Identification among crystals of space group P4/mmm that contain hydrogen of a crystal with a given volume per atom

The aim is to identify, among 14 crystals of space group P4/mmm that contain hydrogen, one whose volume per atom equals 11.6 Å³ within 0.7 Å³. Each candidate is calculated separately in VASP using PBE. Each candidate is listed below with its previously known mean atomic mass.

| candidate | mean atomic mass (u) |
|---|---|
| Al3H | 20.49 |
| Na2Te2H | 60.44 |
| Ca2Te2H5 | 37.82 |
| CuH2 | 21.85 |
| GaSnH3 | 38.29 |
| SnH5 | 20.62 |
| SiTe4H | 89.92 |
| CsBi2H4 | 79.27 |
| SmHf2H | 127.09 |
| BaZnH4 | 34.46 |
| KAu2H | 108.51 |
| NaCuH3 | 17.91 |
| HgH2 | 67.54 |
| Sb2P3H | 56.24 |

Among crystals of space group P4/mmm that contain hydrogen, earlier results indicate that a higher mean atomic mass mostly goes with a larger volume per atom. The choice of candidates follows this trend.

The first candidate is Sb2P3H, whose volume per atom comes out as 26.4 Å³.

Too high, so NaCuH3 is tried next, with a lower mean atomic mass of 17.91 u. Its result is 8.6 Å³.

From the last two results, a linear estimate suggests a mean atomic mass of about 24.37 u. The nearest candidate still available is CuH2, with a mean atomic mass of 21.85 u. It returns 9.6 Å³.

With the value too low, BaZnH4 is chosen next for its higher mean atomic mass of 34.46 u. The calculation returns 12.1 Å³.

The search ends with BaZnH4, which gives 12.1 Å³ and thus lies within the tolerance. In all, four runs were made.